The strain normal to the plane of TaNb3S8 (P2/m) is to be brought to 1.603 % (tolerance 0.200 %) by varying the biaxial strain in the (001) plane. Each run uses PBEsol in Quantum ESPRESSO. Runs can be set up at -1.5, -0.75, +0.75 and +1.5 %. Intermediate settings are not possible.

Initial setting +1.5 %. Result: −1.487 %.

The value is too low. A crystal that is stretched in a plane usually gets thinner across it, so the search moves to +0.75 %, which gives −0.751 %.

From a linear estimate through the last two points, the target lies at about −1.65 %. The nearest setting available is −1.5 %, which gives 1.526 %.

That meets the target 1.603 % within tolerance. Search stopped after three runs.